**Finding the thickness of a film with (100) faces that gives YSc4N5 (I4/m) the wanted band gap**

To find the thickness of a film with (100) faces that brings the band gap of YSc4N5 (I4/m) to 0.16 eV, within a tolerance of 0.03 eV, a sequence of PBEsol calculations was run with VASP 6.6.1. In practice this question can only be addressed at 3.6, 7.2, 10.8 and 14.4 Å, since these are the only settings at which runs are possible.

The first run, at 3.6 Å, gives 1.00 eV. A value that is too high at the very end of the range leaves only the settings on one side to be tried, and the search accordingly moved to 10.8 Å, where the result was 0.22 eV. The last step did not go far enough, so the search advances to 14.4 Å, obtaining 0.15 eV. As this result falls within the tolerance around the target of 0.16 eV, the search stopped at this point.